For Li8S3O (Pm-3m), we look for the biaxial strain in the (001) plane that brings the band gap to 3.538 eV, within 0.005 eV. Each setting is calculated with r2SCAN, using VASP 6.6.1. Before these calculations, the structures had been relaxed with PBE. The calculations are limited to 0, +0.75, +1.5 and +2.25 %, and no other settings are possible.

The first run, at +2.25 %, gives 3.470 eV.
First run: extreme setting, value too low. Only the settings on one side remain, so +1.5 % comes next. Result: 3.506 eV.
A straight line through the last two runs reaches the target at about +0.83 %. The nearest available setting is +0.75 %, which gives 3.541 eV.
This is within the tolerance, so the search stops here.